**Matching a wanted elastic constant C44 within a set of crystals of space group Pm-3m that contain nitrogen**

Which of 14 crystals of space group Pm-3m that contain nitrogen has an elastic constant C44 of 147.6 GPa, within 5.0 GPa? The elastic constant C44 is calculated for one candidate at a time, with PBEsol in the unnamed code. For each candidate, earlier calculations provide the formation energy. These values are given in the table.

| candidate | formation energy (eV/atom) |
|---|---|
| Nb4C3N | -0.7673 |
| ZrTi3N4 | -1.8543 |
| Y3CuN | -0.6890 |
| Mg3GaN | -0.4122 |
| V3CdN | -0.4680 |
| Y3MgN | -0.7864 |
| GaCd3N | 0.4895 |
| La3YN | -0.5313 |
| Sc3ZrN4 | -2.0886 |
| GaCu3N | 0.2702 |
| La3AlN | -0.7950 |
| NbSi3N4 | -0.0054 |
| Hf3CdN4 | -1.2923 |
| Cr4C3N | -0.0654 |

Earlier results for crystals of space group Pm-3m that contain nitrogen show a trend. Those with a higher formation energy mostly have a lower elastic constant C44. We use this to guide the choice.

Sc3ZrN4 is the first candidate. It gives 169.6 GPa. The result is above the target. The next choice is ZrTi3N4, with a higher formation energy of -1.8543 eV/atom. It gives 148.6 GPa. This crystal meets the target. The search took two runs.